Question: at what biaxial strain in the (100) plane is the mean nearest-neighbour distance of La4LuYO9 (Cm) equal to 2.305 Å, within 0.001 Å? Method: MACE-MPA-0 calculations with MACE. Keep in mind that runs can be done at -0.5, 0, +0.5 and +1 % and nowhere in between.

Start with 0 %: the result is 2.301 Å. The value is too low. With only one run we cannot yet tell which direction raises it, so a second run follows at +0.5 %: 2.296 Å.

Draw a straight line through the last two results: it hits the target near −0.40 %. The nearest setting we can use is −0.5 %, and it gives 2.305 Å. That is close enough to the target of 2.305 Å, and we are done after three runs.

The following table summarises each run in the order of calculation.

```
strain (%)	mean nearest-neighbour distance (Å)
0	2.301
0.5	2.296
-0.5	2.305
```